Among 10 crystals that contain nitrogen, one with a transverse speed of sound of 2.8 km/s is wanted, to within 0.1 km/s. The transverse speed of sound is obtained for each candidate in turn with MACE-MPA-0, using MACE.

The following table lists the volume per atom of the candidates, drawn from calculations carried out earlier.

| candidate | structure | volume per atom (Å³) |
|---|---|---|
| AlInSbN | R3m | 22.02 |
| Al8SbAs4PN2 | Fmm2 | 19.62 |
| Al3Ga3As5N | Pmm2 | 21.32 |
| Hf3CrN4 | C2/m | 11.02 |
| TiAlN2 | P3m1 | 11.27 |
| ScAlInN3 | Cc | 13.54 |
| HfTi2N3 | P2/m | 10.37 |
| ZrTiN2 | P4/mmm | 11.13 |
| Hf3TiCN3 | I4mm | 11.34 |
| Al4P3N | Amm2 | 17.79 |

For crystals that contain nitrogen, previous results indicate that the volume per atom and the transverse speed of sound tend to move in opposite directions, a larger volume per atom mostly accompanying a lower transverse speed of sound. The next candidate is chosen with this in mind.

1. The first calculation, for Hf3TiCN3, yields 3.9 km/s.
2. Since the result exceeds the target, Al4P3N is chosen next for its larger volume per atom of 17.79 Å³. Its value is 4.2 km/s.
3. With Al4P3N the result moves the wrong way, so the volume per atom is only a rough guide. The search continues from here. Since the result exceeds the target, AlInSbN is chosen next for its larger volume per atom of 22.02 Å³. Its value is 2.0 km/s.
4. A straight line through the last two results puts the target at a volume per atom of about 20.48 Å³. Of the candidates left, Al3Ga3As5N comes closest (21.32 Å³), and it gives 2.6 km/s.
5. The value is too low. A crystal with a smaller volume per atom is taken next, Al8SbAs4PN2 (19.62 Å³), and gives 2.9 km/s.

Being within the tolerance, this crystal satisfies the search, and no further candidates are examined.